We are looking for a crystal among 11 films with (010) faces whose surface energy is 0.69 J/m², give or take 0.06 J/m². Each candidate is calculated separately with PET-OMAD-S+D3(BJ) in UPET 0.3.1.

Here are the mean nearest-neighbour distances of the candidates, all from earlier calculations.

| candidate | crystal structure | film | mean nearest-neighbour distance (Å) |
|---|---|---|---|
| Al3SbAsP(010) | Cm | 4.1 Å | 2.3798 |
| AlAgSeS(010) | Cc | 12.2 Å | 2.3276 |
| Al2GaInN4(010) | Cm | 8.1 Å | 1.8871 |
| Mg2CdSe3(010) | Cc | 6.3 Å | 2.5165 |
| Mg3ZnO4(010) | C2/m | 6.0 Å | 1.9974 |
| YNbO4(010) | C2/c | 16.6 Å | 1.9335 |
| Al3In2As4P(010) | Imm2 | 4.1 Å | 2.4236 |
| Bi3SbTe4Se2(010) | Cm | 8.6 Å | 2.8024 |
| HfSiO4(010) | Cmmm | 9.7 Å | 1.8450 |
| Al4SbAsP2(010) | Cm | 8.1 Å | 2.3823 |
| ZnCdHgS3(010) | Imm2 | 4.0 Å | 2.3462 |

The choice is guided by what earlier results show for films with (010) faces: where the mean nearest-neighbour distance is larger, the surface energy is mostly lower.

We start with YNbO4(010), which gives 1.67 J/m². Since the result is too high, the next candidate should have a larger mean nearest-neighbour distance. We take AlAgSeS(010) (2.3276 Å) and get 0.68 J/m². This is the one we were looking for, found after two runs.